Which of the crystals that contain germanium has the wanted maximum zone-centre phonon frequency without LO shift

There are 12 crystals that contain germanium to choose from. We want one with a maximum zone-centre phonon frequency without LO shift of 1199.7 cm⁻¹, give or take 20.0 cm⁻¹. We calculate one candidate at a time with PBEsol in CP2K. Earlier calculations give the volume per atom for each candidate. They are listed in the table below.

```
candidate	structure	volume per atom (Å³)
GeSnO4	Cmmm	11.18
Ge3Sn	P3m1	26.76
MoGe2	I4/mmm	15.43
GeC3O8	C2	8.97
Si3Ge	R3m	21.06
V3Ge	Pm-3n	13.18
ZrGeO3	Amm2	14.17
NiPdSiGe	Pmm2	13.73
HfGeO4	P-4m2	10.46
Ge4SnTe2S3	R3m	23.72
TiGe2SnO6	Fm-3m	12.38
InNi4Ge3	Im-3m	13.49
```

The choice was guided by earlier results for crystals that contain germanium. In that group, those with a larger volume per atom mostly have a lower maximum zone-centre phonon frequency without LO shift.

1. Our first candidate is ZrGeO3, with a calculated maximum zone-centre phonon frequency without LO shift of 616.2 cm⁻¹.
2. That value is too low. We move to a smaller volume per atom and take HfGeO4, whose volume per atom is 10.46 Å³. The result is 733.2 cm⁻¹.
3. The value is too low, so the next crystal needs a smaller volume per atom. We try GeC3O8 (8.97 Å³) and get 1189.8 cm⁻¹.

That matches the target of 1199.7 cm⁻¹ within the tolerance. The search ends with this crystal.